This search asks which biaxial strain in the (001) plane gives CuRh2Se4 (spinel) an in-plane stress of 1.997 GPa, to within 0.200 GPa. Each step is a MACE-MPA-0 calculation in MACE 0.3.16. Only the settings -1.6, -0.8, +0.8 and +1.6 % are available for calculation.

We start at +0.8 % and obtain 0.976 GPa. So far the result is too low, and physics points the way: more stretching needs more tensile stress. The search therefore tries +1.6 % and obtains 1.892 GPa. That is within the tolerance, so the search stops here.